## Screening crystals of space group I2_12_12_1 that contain sulfur for a target minimum direct gap

This search covers 9 crystals of space group I2_12_12_1 that contain sulfur. The target minimum direct gap is 2.5 eV, within 0.1 eV. Candidates are calculated one after the other with PBEsol in GPAW.

For every candidate, the mean atomic mass is known in advance. It is listed below.

```
candidate,mean atomic mass (u)
LiInSeS,58
Zn2HgS3,71
NaInTeS,74
AlCuTeS,63
AlAuTeS,96
GaCuSeS,61
GaAgSeS,72
LiGaSeS,47
AlAgSeS,61
```

Among crystals of space group I2_12_12_1 that contain sulfur, a higher mean atomic mass mostly goes with a smaller minimum direct gap, according to earlier results. We use this to choose the next candidate.

NaInTeS is calculated first. The minimum direct gap is 1.6 eV.

This is too low. The next choice is GaCuSeS, whose mean atomic mass is lower, at 61 u. It gives 0.4 eV.

This step went away from the target, although the rule of thumb said otherwise. So the mean atomic mass does not explain everything. GaCuSeS is set aside, and the search continues. Since the value is below the target, LiGaSeS is chosen for its lower mean atomic mass (47 u). Result: 2.5 eV.

The result is within the tolerance. This crystal is the answer. The search took three runs.